The question is which of 8 crystals that contain beryllium has a formation energy of −2.8202 eV/atom, within 0.1000 eV/atom. The formation energy is calculated for one candidate at a time with TPSS in VASP.

Here are the values of mean nearest-neighbour distance for the candidates, all from earlier calculations:

| candidate | mean nearest-neighbour distance (Å) |
|---|---|
| BeO (wurtzite) | 1.6531 |
| BeAu (P2_13) | 2.5075 |
| BeAu (CsCl type) | 2.5545 |
| Be2Sn (antifluorite) | 2.5204 |
| VBeFe2 (Heusler) | 2.3620 |
| Ba2BeN2 (I4/mmm) | 2.0122 |
| BeAlCo2 (Heusler) | 2.3553 |
| BeO (zinc blende) | 1.6536 |

In earlier results for crystals that contain beryllium, those with a larger mean nearest-neighbour distance have mostly had a higher formation energy as well, and this guides the choice here.

For the first candidate, Ba2BeN2, the calculated formation energy is −0.7375 eV/atom. Being too high, this calls for a candidate with a mean nearest-neighbour distance that is smaller. BeO (wurtzite), at 1.6531 Å, gives −2.8213 eV/atom. This crystal fits the requirement, so no further candidates need to be checked.